**Locating the pressure at which C11F7 (C2/m) reaches the wanted minimum optical phonon frequency**

Goal: find the pressure at which the minimum optical phonon frequency of C11F7 (C2/m) reaches 33 cm⁻¹, within 1 cm⁻¹. We run r2SCAN+D3(BJ) calculations in the unnamed plane-wave code. We can run the calculations only at 0, 2, 4 and 8 GPa.

At 4 GPa the calculation returns 36 cm⁻¹. Above target, direction unknown. Second run at 2 GPa: 33 cm⁻¹. That lies close enough to 33 cm⁻¹, and the search ends after two runs.